The task is to find, among 15 films that contain antimony, a crystal whose band gap is 0.661 eV within 0.070 eV. Each candidate is calculated in turn with LDA, using VASP.

Earlier calculations give the mean nearest-neighbour distance of each candidate:

```
candidate          crystal structure    film  mean nearest-neighbour distance (Å)
PdSb(10-10)                NiAs type   3.5 Å                               2.6304
MnSiSb2(11-20)                  P3m1   5.9 Å                               2.4020
Al5SbAs3P(11-20)                 R3m   4.0 Å                               2.3825
BiSb(11-20)                      R3m   4.4 Å                               2.9446
In5SbAs2P2(100)                I-4m2   4.3 Å                               2.5319
NaAg2SbS4(100)                 I-42m   9.1 Å                               2.3975
CoOsSb4(110)                    P2/m   8.5 Å                               2.4745
Ga2InSb3(100)                  I-4m2   4.4 Å                               2.6191
Li3Zn2SbO6(010)                 C2/m  13.4 Å                               1.9993
CrSb(10-10)                NiAs type  10.1 Å                               2.6399
CaZn2Sb2(11-20)                P-3m1   8.7 Å                               2.7126
Ga2InSbAs2(11-20)               P3m1   4.2 Å                               2.4530
CoAgSb2(10-10)                 P-3m1   7.0 Å                               2.5281
Al5InSb6(10-10)                 P31m   6.5 Å                               2.6484
AlIn2SbAs2(010)                 Imm2   6.4 Å                               2.5894
```

Guide for the search: in earlier results for films that contain antimony, a larger mean nearest-neighbour distance mostly came with a smaller band gap. The first candidate is Al5InSb6(10-10), with a band gap of 0.510 eV. The result is too low. With a smaller mean nearest-neighbour distance of 2.6191 Å, Ga2InSb3(100) is next and gives 0.664 eV. Its value matches the target of 0.661 eV within the tolerance, so this is the crystal we were looking for.